# Finding the shear strain between [010] and [100] that gives Ga3Au (Amm2) the wanted Fermi velocity

The question was which shear strain between [010] and [100] brings the Fermi velocity of Ga3Au (Amm2) to 10.26 ×10⁵ m/s, give or take 0.01 ×10⁵ m/s. I answered it with PBEsol runs in GPAW. Keep in mind that the settings are limited to 0, +1.5, +3 and +4.5 %.

I began with a run at 0 %. It came out at 10.51 ×10⁵ m/s. My first run was at an end of the range. The value came out too high. That leaves settings on one side only, so I moved to +1.5 %. It gives 10.47 ×10⁵ m/s. Right direction, not far enough. I moved on to +4.5 %, and got 10.26 ×10⁵ m/s. This lies within the tolerance of the target. The search took three runs.

Here are all the runs, in the order I made them.

\begin{tabular}{lr}
\hline
strain (\%) & mean Fermi velocity (×10⁵ m/s) \\
\hline
0 & 10.51 \\
1.5 & 10.47 \\
4.5 & 10.26 \\
\hline
\end{tabular}